Finding a target band gap among crystals of space group I4_1md

Among 11 crystals of space group I4_1md, we look for a band gap of 1.9 eV, within 0.1 eV. Calculations with LDA in GPAW test the candidates one after another. The structures were relaxed beforehand with PBEsol, a different method.

Known beforehand is the mean atomic mass of each candidate:

| candidate | mean atomic mass (u) |
|---|---|
| WMoN | 97.9 |
| ZrTiO4 | 33.8 |
| SiGeO4 | 27.5 |
| HfSiO4 | 45.1 |
| SnSiO4 | 35.1 |
| TiSiO4 | 23.3 |
| In2Te3 | 122.5 |
| SiCO4 | 17.3 |
| GeSnO4 | 42.6 |
| Ga2TeS2 | 66.2 |
| HfTiO4 | 48.4 |

A rule from earlier results applies to crystals of space group I4_1md. Those with a higher mean atomic mass mostly have a smaller band gap. So the mean atomic mass guides the choice. First up: In2Te3, with a band gap of 1.1 eV. The value is below the target. Next is WMoN, with a lower mean atomic mass of 97.9 u. It gives 0.0 eV. For WMoN, the value went the wrong way. So mean atomic mass alone does not decide the result. We continue. To raise the result, the search moves to a lower mean atomic mass with HfTiO4 (48.4 u), which gives 2.3 eV. By a straight line through the last two points, the target needs a mean atomic mass near 57.0 u. Ga2TeS2 is closest, at 66.2 u, and gives 1.9 eV. The result matches 1.9 eV within the tolerance. The search among the crystals stops here.